**A wanted band gap for Si3N4 (I-43d): finding the right biaxial strain in the (111) plane**

For Si3N4 (I-43d), a band gap of 4.77 eV is wanted, with a tolerance of 0.01 eV. The biaxial strain in the (111) plane is changed from run to run, and the band gap is calculated each time with GFN1-xTB in tblite. Before these calculations, the crystal structures had been relaxed with PBE. It should be kept in mind that runs are possible at -1, -0.5, 0, +0.5 and +1 % and at no other settings.

A value of 4.81 eV is found in the first run, which is made at 0 %. The result is too high, but with only one run it is not known which way the setting should be changed. A second run is therefore made at -0.5 %, and 4.83 eV is obtained. A straight line through the last two runs reaches the target at about +1.00 %. The nearest setting available is +1 %, where 4.71 eV is obtained.

The target is enclosed by the results at 0 % and +1 %. For this reason +0.5 %, between them, is tried next. It gives 4.76 eV. The result is close enough to the target, 4.77 eV, and no further runs are needed. In total, four runs were made. For exactly 4.77 eV, a setting of about +0.400 % would be needed, if the runs are interpolated.